# Matching a target birefringence in SiC (zinc blende) by varying the biaxial strain in the (001) plane

The birefringence of SiC (zinc blende) is to be brought to -0.0332, within 0.0030. The required biaxial strain in the (001) plane is found by runs with PBE, done in VASP 6.6.1. Available settings: -2.4, -1.2, 0, +1.2 and +2.4 %. No other settings can be run.

At 0 %, a first value of 0.0000 is obtained. This is too high. From one run, the direction is not known. So a second run is made at +1.2 %. It gives -0.0151. By a linear estimate, about +2.6 % is needed. This is rounded to +2.4 %. There, -0.0338 is obtained. The tolerance is met, so no further runs are needed.